**Which of the crystals of space group Pm reaches the wanted minimum direct gap**

The goal is to find, among 14 crystals of space group Pm, one with a minimum direct gap of 1.892 eV ± 0.100 eV. Each candidate is calculated with r2SCAN in GPAW. The table lists the formation energy of each candidate, taken from earlier calculations.

```
candidate    formation energy (eV/atom)
LaLuSc2O6                       -3.6780
LaLuAl2O6                       -3.2947
Zn3Cd3Te4S2                     -0.6159
Zr3TiTe2O6                      -2.7688
MgZn2CdO4                       -1.7954
Zn4SeS3                         -0.9596
Si7SnC8                         -0.1319
Cd4SeS3                         -0.8013
Zr3TiS2O6                       -3.0428
Ta3VO10                         -2.8899
Mg3Zn5O8                        -2.0752
SiGe2                            0.0196
K2GeSnCl6                       -1.5450
AlIn7N8                         -0.2452
```

Earlier results for crystals of space group Pm show that those with a higher formation energy mostly have a smaller minimum direct gap. This guides the choice of the next candidate. For MgZn2CdO4, the first candidate, the calculated minimum direct gap is 1.191 eV. That is too low, so a crystal with a lower formation energy comes next: Zr3TiTe2O6, with a formation energy of -2.7688 eV/atom. It gives 0.406 eV. For Zr3TiTe2O6, the result moved the wrong way. The formation energy is evidently not the only factor. Since the value is too low, we choose LaLuSc2O6, whose formation energy is lower at -3.6780 eV/atom. The result is 3.801 eV. A straight line through the last two results puts the target at a formation energy of about -3.1668 eV/atom. Of the remaining candidates, Zr3TiS2O6 comes nearest (-3.0428 eV/atom) and gives 2.057 eV. The last two results, on a straight line, reach the target at a formation energy of about -2.9827 eV/atom. We take Ta3VO10 (-2.8899 eV/atom), the nearest remaining, and get 1.885 eV. Ta3VO10 gives 1.885 eV, which meets the target of 1.892 eV. In total this needed five runs.